Adjustment of pressure to meet a lattice parameter a specification for Ba2TiSnO6 (P4/mmm)

Question: at which pressure does the lattice parameter a of Ba2TiSnO6 (P4/mmm) reach 4.0409 Å, within 0.0040 Å? Calculations with PBEsol in ABINIT 10.8.3 are used to answer it. Runs are available only at 0, 2.5, 5 and 10 GPa.

Starting at 0 GPa yields 4.0613 Å.

The value so far is too high. Since pressure usually shortens the lattice parameters, the next run moves to 5 GPa, which gives 4.0226 Å.

A straight line through the last two runs reaches the target at about 2.6 GPa. The nearest available setting is 2.5 GPa, which gives 4.0413 Å.

This lies within tolerance of the target of 4.0409 Å, and the search ends after three runs.